**Searching over biaxial strain in the (001) plane for a target in-plane stress in FeB (Pnma)**

The aim here is to find the biaxial strain in the (001) plane that gives FeB (Pnma) an in-plane stress of -8.6 GPa, within 0.9 GPa. I ran the calculations with PBEsol in GPAW. The settings are limited to -1.6, -0.8, +0.8 and +1.6 %, so any run has to use one of them.

My first run was at +1.6 %. It gave 8.3 GPa. The current value is too high. More stretching needs more tensile stress, so I chose +0.8 % as the next setting. It gave 4.2 GPa. Following a straight line through the last two runs leads to about -1.70 %. The nearest available setting, -1.6 %, gave -8.8 GPa. Since this lies within the tolerance, no further runs were needed. The search took three runs in total.